**Setting the volume per atom of Ga3Co (P4_2/mnm) by variation of strain along [001] under uniaxial stress**

For Ga3Co (P4_2/mnm), the strain along [001] under uniaxial stress was sought at which the volume per atom equalled 15.931 Å³ to within 0.006 Å³. The volume per atom was calculated with PBE using GPAW. Runs were possible only at the following settings: -1.5, -1, -0.5 and 0 %.

The search began at 0 %, where the result was 15.972 Å³.
The current value was too high, and because stretching a crystal usually gives it more volume, the search turned to the side this implied. At -1 % the result was 15.897 Å³.
The last two results, joined by a straight line, pointed to roughly -0.55 %. Since -0.5 % was the nearest available setting, the run was made there, giving 15.934 Å³.
As this was within the tolerance, the search stopped at that point.